**SnAsF (half-Heusler): finding the pressure that gives the wanted volume per atom**

Question: at which pressure does the volume per atom of SnAsF (half-Heusler) reach 18.4 Å³, within 0.1 Å³? Calculations with PBEsol in VASP are used to find out. The available settings are 0, 1.5, 3 and 6 GPa, and no others can be run.

The first setting tried is 3 GPa, which gives 18.6 Å³.

So far the value is too high. Known from physics: pressure lowers the volume per atom. Next run uses 6 GPa and gives 18.0 Å³.

Neither 3 GPa nor 6 GPa comes within the tolerance, though 18.4 Å³ lies between their results and no setting lies between them. Nearest: 3 GPa, with 18.6 Å³. Drawing a straight line between the results gives about 4.0 GPa.